Among 9 crystals of space group I4/m that contain oxygen, a crystal with a density of 7.2 g/cm³, within 0.1 g/cm³, is sought. Each candidate is calculated in turn with PBE using VASP. Known values of mean atomic mass for all candidates are given below.

```
candidate  mean atomic mass (u)
Sr2HfSnO6                 56.84
Ca2HfSnO6                 47.34
Sr2HfTiO6                 49.76
HfSnPb2O6                 80.76
Sr2ScNbO6                 40.91
Sr2HfNbO6                 54.26
Mg2HfSnO6                 44.18
SnO2                      50.24
WTeO6                     50.93
```

In earlier results for crystals of space group I4/m that contain oxygen, the density is mostly higher when the mean atomic mass is higher. This relation is used to select the next candidate.

First, WTeO6 is calculated. Its density is 6.3 g/cm³. Too low. Moving to a higher mean atomic mass, the next candidate is Sr2HfNbO6 (54.26 u), with a result of 6.6 g/cm³. Drawing a straight line through the two latest results gives a mean atomic mass of roughly 60.92 u. Among the candidates left, Sr2HfSnO6 (56.84 u) is closest and gives 6.8 g/cm³. With the result too low, the search turns to a higher mean atomic mass. HfSnPb2O6, with 80.76 u, gives 9.6 g/cm³. The search ends without a match. From the results so far and the rule that guided the search, the wanted crystal should have a mean atomic mass between 56.84 u and 80.76 u, but none of the untried candidates lies in that interval. The closest result was that of Sr2HfSnO6, at 6.8 g/cm³.